## Strain along [100] under uniaxial stress needed for the target uniaxial stress of Ga2In3Sb3As2 (Cm)

We look for the strain along [100] under uniaxial stress at which Ga2In3Sb3As2 (Cm) has a uniaxial stress of 0.7 GPa, within 0.1 GPa. All runs use SevenNet-l3i5 in SevenNet. Runs are possible only at -1.5, -0.75, +0.75 and +1.5 %.

At -0.75 %, the first run gives -0.4 GPa. It is known that more stretching needs more tensile stress. With the value too low, the next setting is +0.75 %, and it gives 0.4 GPa. The last two runs, joined by a straight line, point to about +1.31 %. The nearest setting available is +1.5 %, which gives 0.8 GPa. This is within tolerance of the target, so the search ends.